Which strain along [0001] under uniaxial stress brings the volume per atom of TiCoGe (P-62m) to a set value?

For TiCoGe (P-62m), find the strain along [0001] under uniaxial stress that gives a volume per atom of 13.33 Å³, to within 0.01 Å³. You compute each setting with PBEsol in VASP. Only the settings -0.8, 0, +0.8 and +1.6 % are available for runs.

At +0.8 %, the first calculation yields 13.30 Å³. So far the result is too low. We know that stretching a crystal usually gives it more volume. This tells us which side to search, and the next run uses +1.6 %, which gives 13.33 Å³. That meets the target within the tolerance. The search ends here, after two runs.